## ScCl3 (R-3): biaxial strain in the (0001) plane required for a target density

At which biaxial strain in the (0001) plane does the density of ScCl3 (R-3) come to 2.30 g/cm³, within 0.01 g/cm³? This is determined with r2SCAN+rVV10 in the unnamed code. The accessible settings are limited to 0, +1.5, +3 and +4.5 %.

The first run, at +4.5 %, gives 2.28 g/cm³.

The result is too low. It is known that stretching a crystal usually lowers its density, which points to +3 %. The run at +3 % gives 2.34 g/cm³. The target of 2.30 g/cm³ falls between the results for +3 % and +4.5 %, two adjacent settings, and no available setting reaches it within tolerance. The closest run is +4.5 %, giving 2.28 g/cm³. Straight-line interpolation puts the target at roughly +4.0 %.